Our question is at what pressure the lattice parameter a of Ba2TaBiS6 (Fm-3m) reaches 10.052 Å, allowing a tolerance of 0.020 Å. To answer it, we run calculations with PBEsol in VASP. Only 0, 2, 4 and 8 GPa are available as settings for the runs, and any answer must be chosen from among them.

Our first calculation, at 8 GPa, yields 9.823 Å.

Because the current value is too low, we need to push it the other way. Here a basic physical fact helps: pressure usually shortens the lattice parameters. Following it, we choose 4 GPa and obtain 9.963 Å.

From a linear estimate based on the latest two runs, the target should be reached at about 1.5 GPa. We choose 2 GPa as the nearest setting and obtain 10.045 Å.

The result lies within the tolerance, which means the search is finished. Reaching 10.052 Å took three runs.